**Tuning the mean nearest-neighbour distance of AlIn3SbP3 (Cm) by share of In replaced by Ga**

The aim was to find the share of In replaced by Ga at which the mean nearest-neighbour distance of AlIn3SbP3 (Cm) came to 2.508 Å, within 0.006 Å. The runs used PBEsol in VASP. Only a fixed set of settings was available for the simulations: 0, 16.7, 66.7, 83.3 and 100 %.

The first run, at 100 %, gave 2.387 Å. An extreme setting opened the search and produced a value below the target. The next step therefore went the only way left, to 66.7 %, where the result was 2.423 Å. The result moved toward the target without reaching it, so the search continued to 0 %, which gave 2.512 Å. This result fell within the tolerance, so no further runs were needed. In all, the search took three runs.